Searching crystals of space group Amm2 for a given band gap

The aim is a crystal with a band gap of 0.631 eV, within 0.100 eV, chosen from 11 crystals of space group Amm2. Candidates are calculated one by one with r2SCAN in VASP 6.6.1.

Here is the mean nearest-neighbour distance of each candidate, as found in earlier calculations.

```json
[
  {"candidate": "SnPbSb2Cl2O4", "mean nearest-neighbour distance (Å)": 2.378},
  {"candidate": "ZnCdSn4O10", "mean nearest-neighbour distance (Å)": 2.030},
  {"candidate": "Sc4Zr2VTe2", "mean nearest-neighbour distance (Å)": 2.867},
  {"candidate": "Al2InBSb2As2", "mean nearest-neighbour distance (Å)": 2.402},
  {"candidate": "TaW2CN2", "mean nearest-neighbour distance (Å)": 2.195},
  {"candidate": "AlGaIn6Se8", "mean nearest-neighbour distance (Å)": 2.615},
  {"candidate": "VW2N3", "mean nearest-neighbour distance (Å)": 2.138},
  {"candidate": "BaSr3Zr2O8", "mean nearest-neighbour distance (Å)": 2.193},
  {"candidate": "AlGa3Sb2P2", "mean nearest-neighbour distance (Å)": 2.468},
  {"candidate": "AlGaB2N4", "mean nearest-neighbour distance (Å)": 1.696},
  {"candidate": "Hg4TeSeS2", "mean nearest-neighbour distance (Å)": 2.630}
]
```

Earlier results tell me that, for crystals of space group Amm2, the band gap mostly goes down when the mean nearest-neighbour distance goes up. This guides which candidate I try next.

1. For Sc4Zr2VTe2, the first candidate, I find 0.000 eV.
2. That is too low, so I turn to a crystal with a smaller mean nearest-neighbour distance: Hg4TeSeS2, at 2.630 Å. It gives 0.000 eV.
3. Since the value lies below the target, I choose a crystal with a smaller mean nearest-neighbour distance. This is AlGa3Sb2P2 (2.468 Å), which gives 0.571 eV.

That meets the target 0.631 eV within the tolerance, so the search ends with this crystal.